## Worked example: a target minimum direct gap among crystals that contain arsenic

Among 10 crystals that contain arsenic, we seek a minimum direct gap of 2.01 eV, within 0.07 eV. Each trial is one WC calculation in SIESTA. The structures had been relaxed beforehand with a different method, PBE.

The table below lists the mean atomic mass of each candidate, known in advance.

```
candidate,structure,mean atomic mass (u)
Al3In3AsP5,Pmm2,54.60
Al2GaAsN2,P2_1,37.77
CsY2AsC,P4mm,79.53
Al6InAs6P,Imm2,54.09
AlAsO4,P3_121,27.65
AgBiAsI,P3m1,129.67
Al2Ga2AsP3,Cm,45.16
Al6GaAs6P,Imm2,50.87
Al6BAs6P,Imm2,46.66
In6AsP5,Cm,76.56
```

For crystals that contain arsenic, earlier results show that those with a higher mean atomic mass mostly have a smaller minimum direct gap, so the choice follows mean atomic mass.

The first candidate is Al3In3AsP5, with a minimum direct gap of 1.27 eV.

To bring the value up, we choose a lower mean atomic mass. AlAsO4 has 27.65 u and gives 3.67 eV.

The last two results, on a straight line, meet the target at a mean atomic mass of about 46.29 u. Nearest among those left: Al6BAs6P, 46.66 u, giving 1.02 eV.

A straight line through the last two results puts the target at a mean atomic mass of about 39.56 u. Of the crystals left, Al2GaAsN2 comes nearest (37.77 u), and it gives 2.01 eV.

This crystal meets the tolerance and ends the search.